Finding a target band gap among crystals of space group Fdd2

Which of 13 crystals of space group Fdd2 has a band gap of 3.5 eV, within 0.1 eV? This is answered by calculating the band gap of one candidate at a time, with PBEsol in VASP 6.6.1.

The following table collects the mean nearest-neighbour distance of the candidates, as found in earlier calculations.

| candidate | mean nearest-neighbour distance (Å) |
|---|---|
| SnSe2 | 2.55 |
| CaSbBr | 2.92 |
| WSiGe | 2.62 |
| Nb3AsP2 | 2.53 |
| Sr3As4 | 2.76 |
| TiAl3WSn | 2.67 |
| In2O3 | 2.12 |
| Sr3P4 | 2.57 |
| P2O5 | 1.51 |
| Au2Se3 | 2.49 |
| As2O5 | 1.68 |
| As2O3 | 1.80 |
| TaNbN2 | 2.19 |

Within crystals of space group Fdd2, previous results show an opposite trend between the two properties: as the mean nearest-neighbour distance increases, the band gap mostly decreases. The next candidate is chosen with this in mind.

Sr3As4 is calculated first, with a result of 0.5 eV. To bring the result up, the search picks a crystal with a smaller mean nearest-neighbour distance: In2O3 (2.12 Å). It gives 0.6 eV. Too low, so the next choice is P2O5, whose mean nearest-neighbour distance is smaller (1.51 Å). The result is 5.4 eV. By a linear estimate from the last two results, the target corresponds to a mean nearest-neighbour distance near 1.75 Å. The closest remaining candidate is As2O3 (1.80 Å), which yields 3.5 eV. This crystal fits the search, and no further candidates are needed.